This section describes a search among 10 crystals of space group R32 for a band gap of 6.0 eV (tolerance 0.2 eV). Candidates were calculated sequentially with r2SCAN in VASP. All calculations used structures that had been relaxed beforehand with PBEsol. The table below lists the candidates together with their mean atomic mass, which is known in advance.

| candidate | mean atomic mass (u) |
|---|---|
| Na2NbNO6 | 24.9 |
| RbLiTa2O6 | 55.0 |
| MgSiO3 | 20.1 |
| Na2NbAsO6 | 31.0 |
| KLiNb2S6 | 42.4 |
| KZn2BCl2O3 | 33.3 |
| In5Sn | 115.5 |
| LiAgSb2O6 | 45.4 |
| NaLiTa2Se6 | 86.6 |
| NaLiTa2O6 | 48.8 |

Among crystals of space group R32, a higher mean atomic mass has in earlier results mostly gone with a smaller band gap. The selection of candidates was guided accordingly.

1. For NaLiTa2Se6, taken first, the result is 0.0 eV.
2. Being below the target, this result points to a lower mean atomic mass. MgSiO3, with 20.1 u, was therefore calculated next and gives 5.9 eV.

This crystal is therefore the one sought, and the search ends here.